### Finding the pressure that gives ZrGeO4 (I-4m2) a chosen lattice parameter c

What pressure brings the lattice parameter c of ZrGeO4 (I-4m2) to 10.2226 Å? We accept anything within 0.0080 Å and find it with PBE calculations in Quantum ESPRESSO 7.5. The settings we can run are 0, 2, 4, 6 and 8 GPa, and those are the only ones available to us.

First we try 0 GPa. The result is 10.3239 Å. The value so far is too high. We know that pressure usually shortens the lattice parameters, so the next setting should be on the side this points to. That is 2 GPa, and it gives 10.2814 Å. Putting a straight line through the last two results puts the target at roughly 4.8 GPa. The closest setting is 4 GPa, and there we get 10.2393 Å.

That step went the right way but not far enough, so we go on to 8 GPa. It gives 10.1568 Å. We know the answer lies somewhere between 4 GPa and 8 GPa. So we pick 6 GPa in that range and get 10.1977 Å. So the search ends without a setting that works. The results for 4 GPa and 6 GPa sit on either side of 10.2226 Å, and each is outside the tolerance. Of the two, 4 GPa comes closest, with 10.2393 Å. Drawing a straight line between them, we would reach the target at roughly 4.8 GPa.

To keep track, this is the full list of runs, in the order they were done.

| pressure (GPa) | c (Å) |
|---|---|
| 0 | 10.3239 |
| 2 | 10.2814 |
| 4 | 10.2393 |
| 8 | 10.1568 |
| 6 | 10.1977 |